The aim is to find, among 12 films that contain antimony, one with an ionisation energy of 3.7 eV, within 0.1 eV. Candidates are calculated one after the other with WC in SIESTA. The geometries had been relaxed with PBEsol before the present calculations.

Earlier calculations give the band gap of each candidate:

```
candidate          crystal structure    film  band gap (eV)
GaIn2SbAs2(11-20)               P3m1   8.6 Å           0.96
BiSbSe3(100)                    Pnma  11.6 Å           0.95
AlGa2Sb2As(010)                 Imm2   4.2 Å           1.16
In3SbAsP(010)                     Cm   8.7 Å           1.11
ZnSb(010)                       Pbca  11.5 Å           0.41
AlGaSbAs(11-20)                 P3m1   6.3 Å           0.48
Al2SbP(11-20)                   P3m1   6.1 Å           0.47
Ga5SbAs4(11-20)                  R3m   8.1 Å           0.91
InBSbP(11-20)                   P3m1   7.8 Å           0.83
Y2CoAgSb2(11-20)                 R3m   9.1 Å           0.19
ScPdSb(110)             half-Heusler   8.9 Å           0.15
CdSbS2Br(010)                   C2/m   3.9 Å           2.47
```

The search is guided by earlier results for films that contain antimony, in which a larger band gap mostly came with a higher ionisation energy.

Run 1: BiSbSe3(100), with an ionisation energy of 5.3 eV.

Since the value is above the target, the search moves to a smaller band gap. ScPdSb(110), at 0.15 eV, yields 3.7 eV.

With this result inside the tolerance, the crystal is identified and the search is complete after two runs.